**Finding the strain along [001] under uniaxial stress that gives Al4CuRh (I422) a chosen mean nearest-neighbour distance**

At which strain along [001] under uniaxial stress does the mean nearest-neighbour distance of Al4CuRh (I422) come to 2.5258 Å, within 0.0010 Å? This is answered with PET-OMAD-S in UPET. The calculations cover only the settings -2, -1, 0, +1 and +2 %.

The search starts at 0 %. This gives 2.5389 Å. The result so far is too high. Since stretching a crystal usually moves its atoms apart, the next setting is -1 %. It gives 2.5321 Å.

By a linear estimate from the last two runs, the target lies at about -1.9 %. The next run is at -2 %, the closest setting. It gives 2.5253 Å. This lies close enough to the target of 2.5258 Å. The search stops after three runs.

The table that follows summarises the runs. Their order is the order of calculation.

```
strain (%)  mean nearest-neighbour distance (Å)
0                                        2.5389
-1                                       2.5321
-2                                       2.5253
```